I look for the biaxial strain in the (10-10) plane at which the strain normal to the plane of Ge2Pb3Te5 (R-3m) comes to 0.9 %, within 0.2 %, using PBEsol in VASP 6.6.1. Only the settings -2, -1, +1 and +2 % can be calculated here.

Starting at −2 %, I get 1.7 %. Because a crystal that is stretched in a plane usually gets thinner across it and the current value is too high, the next setting to try is −1 %. It gives 0.8 %. This is within the tolerance, so I stopped after two runs.